At what biaxial strain in the (001) plane does AlGa6SbAs6 (Cm) arrive at a density of 4.938 g/cm³, give or take 0.010 g/cm³? The search below answers this with PET-OMat-S calculations in UPET 0.3.1. Because runs can only be performed at -1.6, -0.8, 0, +0.8 and +1.6 %, the question comes down to choosing among these settings.

The search begins at −1.6 %, where the result is 4.991 g/cm³. It is known that stretching a crystal usually lowers its density. Since the value found so far is too high, the search shifts accordingly to 0 %, where the result is 4.889 g/cm³. A linear estimate from the last two runs points to roughly −0.77 %, so the next run uses the nearest available setting, −0.8 %, and yields 4.939 g/cm³. The result sits close enough to the target to count as a hit, and the search finishes after three runs.

The table below lists every run described above, in the order in which it was carried out.

| strain (%) | density (g/cm³) |
|---|---|
| −1.6 | 4.991 |
| 0 | 4.889 |
| −0.8 | 4.939 |